Locating the biaxial strain in the (001) plane that yields the required density in TaNbRu2 (P4/mmm)

To find the biaxial strain in the (001) plane giving TaNbRu2 (P4/mmm) a density of 12.62 g/cm³ (tolerance 0.01 g/cm³), a series of PET-OMAD-S calculations was carried out in UPET. The settings open to calculation are limited to 0, +0.75, +1.5 and +2.25 %.

The first run, at 0 %, gives 12.70 g/cm³.

At this stage the result is too high. It is known that stretching a crystal usually lowers its density, so the search moved to +0.75 %, which gave 12.63 g/cm³. This lies within the tolerance, so the search ends here.